Finding the shear strain between [100] and [001] at which FeNiPt2 (P4/mmm) reaches the wanted mean nearest-neighbour distance

We look for the shear strain between [100] and [001] at which FeNiPt2 (P4/mmm) has a mean nearest-neighbour distance of 2.645 Å, within 0.002 Å. All runs use PET-OMat-S in UPET 0.3.1. Only the settings 0, +0.75, +1.5 and +2.25 % are available for runs.

The first result, at 0 %, is 2.665 Å. Result of the first run: too high, at the end of the range of settings. The search therefore continues on the one remaining side, with +1.5 %, which gives 2.645 Å. This is within tolerance of the target, so the search ends.